The aim of this part of the work was to locate the biaxial strain in the (0001) plane for which the volume per atom of Ti3VC2N2 (R3m) equals 9.25 Å³ within a tolerance of 0.03 Å³. The calculations were carried out with PET-MAD-S 1.6 in UPET 0.3.1. Since runs are possible only at -4.5, -3, -1.5 and 0 %, the answer is restricted to these values.

An initial calculation at 0 % yields 9.62 Å³. It is known that stretching a crystal usually gives it more volume. As the current result was too high, this pointed to -1.5 % as the next setting, and the run there gave 9.44 Å³. Drawing a straight line through the last two points suggests that the target is reached at roughly -3.1 %. At the nearest available setting, -3 %, the calculation yields 9.26 Å³. This is close enough to the target of 9.25 Å³ to fall within the tolerance, which ended the search.